**KLaZr2O6 (Pmm2): setting the lattice parameter c by means of pressure**

Calculations with MACE-MPA-0 in MACE are carried out at several settings of pressure in order to determine where the lattice parameter c of KLaZr2O6 (Pmm2) reaches 4.2334 Å, within 0.0050 Å. The set of admissible settings is restricted to 0, 2, 4, 6 and 8 GPa.

A first calculation is carried out at 8 GPa. It gives 4.1283 Å. At this stage the result is too low. It is known that pressure usually shortens the lattice parameters. The search therefore moves to 6 GPa, where the calculated value is 4.1502 Å. A straight line through the last two runs reaches the target at about -1.6 GPa. The nearest available setting is 0 GPa, which gives 4.2318 Å. The result matches the target within the tolerance, and the workflow stops after three runs.

The table below lists each of the runs described above in the sequence in which they were carried out.

<table>
<tr><th>pressure (GPa)</th><th>c (Å)</th></tr>
<tr><td>8</td><td>4.1283</td></tr>
<tr><td>6</td><td>4.1502</td></tr>
<tr><td>0</td><td>4.2318</td></tr>
</table>